Using PBEsol in VASP, we look for the strain along [110] under uniaxial stress at which the transverse strain of BaNi2As2 (I4/mmm) equals 1.01 % to within 0.10 %. Keep in mind that calculations can be run only at -2.4, -1.2, +1.2 and +2.4 %, so the answer has to be one of these settings.

At +1.2 %, the first calculation gives -0.51 %. The result so far is too low, and a crystal that is stretched in one direction usually shrinks across it. On that basis the search continues with -2.4 %, which returns 1.03 %. Since this is within the tolerance, we stop here.